### Formation energy as a selection criterion for crystals that contain germanium

A formation energy of -2.41 eV/atom, within 0.03 eV/atom, is the target of this search among 10 crystals that contain germanium. For each candidate, the formation energy is obtained from a separate PBEsol calculation in Quantum ESPRESSO 7.5.

Below, each candidate is listed with its mean nearest-neighbour distance from earlier calculations.

| candidate | structure | mean nearest-neighbour distance (Å) |
|---|---|---|
| Ge2Sb2Te3Se2 | Cm | 2.744 |
| Si5Ge3Sn2 | R3m | 2.434 |
| HfTi2TaSi4Ge4 | C222 | 2.584 |
| TaNbW2Si6Ge2 | Pc | 2.633 |
| GeSn2Pb | P3m1 | 2.724 |
| Ti2Nb3Ge3 | P6_3/mcm | 2.614 |
| Sc2AgGeN4 | P-6m2 | 2.032 |
| Li2CuGe | F-43m | 2.547 |
| MgGeN2 | R-3m | 2.080 |
| ZrHfGe2O8 | Amm2 | 1.945 |

Candidates are selected using a trend found in earlier results for crystals that contain germanium: those with a larger mean nearest-neighbour distance mostly have a higher formation energy.

For Ti2Nb3Ge3, the first candidate, the calculated formation energy is -0.62 eV/atom.

This result is above the target, so a crystal with a smaller mean nearest-neighbour distance is taken next: ZrHfGe2O8, whose mean nearest-neighbour distance is 1.945 Å. It gives -2.43 eV/atom.

The target is thereby met within the tolerance, and this crystal is taken as the one looked for.